Using r2SCAN (shifted to the HSE03 gap) in VASP, I vary the pressure until the onset of strong absorption of CaAg2S2 (P-3m1) is 3.61 eV to within 0.02 eV. I can only run the calculations at 0, 5, 10 and 20 GPa.

First setting tried: 0 GPa. Result: 3.45 eV. My starting point was already at the end of the range, and the result there was too low. That leaves only one direction to go, so the next run was 10 GPa, which gave 3.72 eV. The last two runs, joined by a straight line, point to about 5.9 GPa. The closest I can take is 5 GPa, which gives 3.61 eV. Close enough to 3.61 eV. Search done.